Question: at which pressure does MnTe (NiAs type) reach a mean nearest-neighbour distance of 2.7596 Å, to within 0.0020 Å? The answer comes from PBEsol calculations run in VASP. Keep in mind that results exist only at 0, 0.5, 1 and 2 GPa.

The first run, at 0.5 GPa, gives 2.7699 Å. So far the result is too high. We know that pressure usually brings the atoms closer together, so the search moves to 1 GPa. That run gives 2.7586 Å.

That is within the tolerance, so the search stops here. For exactly 2.7596 Å, interpolation between the runs suggests about 0.956 GPa.